The aim of this numerical experiment is to find, among 13 crystals of space group Cm, one whose minimum direct gap is 1.679 eV within 0.100 eV. The minimum direct gap is calculated with PBEsol in VASP, one candidate at a time. The starting point is the mean nearest-neighbour distance of the candidates, taken from earlier calculations and given in the following table.

```
candidate,mean nearest-neighbour distance (Å)
Al6GaSbAs6,2.4712
Al2GaBN4,1.7372
Lu2AlGaS5O,2.2833
Hf2SnPb3O9,2.1103
AlGaTe3,2.6700
KLiMoO4,1.9036
HfIn2GeO7,1.8880
Y2GaN3,2.0865
PbH2O2,1.2917
Y2HfGeO7,1.9077
BiSbTe2Se2,2.7090
Al3InSn2O8,1.9095
ZnCd5TeSe5,2.5875
```

Since earlier results for crystals of space group Cm show a smaller minimum direct gap mostly accompanying a larger mean nearest-neighbour distance, this relation serves as a guide in the search. The calculation for Al6GaSbAs6, the first candidate, yields 1.019 eV. To raise the value toward the target, a crystal with a smaller mean nearest-neighbour distance is chosen next: Lu2AlGaS5O, at 2.2833 Å, which gives 0.908 eV. Contrary to the guiding rule, Lu2AlGaS5O moved the result away from the target, indicating that more than the mean nearest-neighbour distance is involved. We continue with the remaining candidates. Because the last result is too low, we move to Y2GaN3, whose mean nearest-neighbour distance of 2.0865 Å is smaller. The calculation yields 1.736 eV. With this value inside the tolerance, the crystal sought has been found, and the search ends after three runs.